# Selecting one of the sheets that contain sulfur by its ionisation energy

Which of 9 sheets that contain sulfur has an ionisation energy of 7.32 eV, within 0.02 eV? The ionisation energy is calculated one candidate at a time with HSE06+D3(BJ) in VASP. Before these calculations, all structures had been relaxed with PBE+D3(BJ). The table below lists the band gap of each candidate from earlier calculations.

```
candidate,form,band gap (eV)
SnSeS,2 layers,1.48
SnS2,"turned 180°, S over Sn",2.28
BiSbS3,2 layers,1.07
Bi2S3,"parallel, S over Bi",1.42
Bi2Se2S,single layer,1.55
GaS,"turned 180°, S over a hollow",2.85
InS,2 layers,2.27
Al2SeS,single layer,2.87
Sb4Se3S3,2 layers,1.48
```

Earlier results for sheets that contain sulfur show that those with a larger band gap mostly have a higher ionisation energy. This guides the choice.

The search begins with SnSeS. The calculated ionisation energy is 6.57 eV.

The result falls short of the target. We move to SnS2, with a larger band gap of 2.28 eV, and get 7.31 eV.

This is the crystal sought. The search ends after two runs.